Target: a bulk modulus of 220.0 GPa ± 6.0 GPa, sought among 13 crystals that contain aluminium. Each candidate is a separate PBEsol calculation in VASP. The candidates and their formation energies, as obtained in earlier calculations, are as follows:

\begin{tabular}{lr}
\hline
candidate & formation energy (eV/atom) \\
\hline
Al4SiO8 (C2/m) & -3.037 \\
MgZrAlIr (F-43m) & -0.654 \\
Al2GaSb2As (Imm2) & -0.178 \\
Al3Ni (P-6m2) & -0.209 \\
HfAlPd2 (Heusler) & -0.840 \\
TiAlAg (P3m1) & -0.075 \\
Al2AsP (Cm) & -0.500 \\
Al3Rh2Ru (P-3m1) & -0.992 \\
InAlSb2 (P-4m2) & -0.086 \\
AlGa3O6 (R3) & -2.251 \\
Al3Pt (P-6m2) & -0.391 \\
LaAlPbO4 (I4mm) & -2.687 \\
AlCdS2F (P4/mmm) & -1.238 \\
\hline
\end{tabular}

Earlier results for crystals that contain aluminium show that those with a higher formation energy mostly have a lower bulk modulus, and this guided the choice of candidates.

Starting with Al3Pt, the calculated bulk modulus is 112.6 GPa.

The value is below the target, so AlGa3O6 is chosen for its lower formation energy of -2.251 eV/atom. Its result is 224.7 GPa.

The search ends with this crystal, whose result is within the tolerance.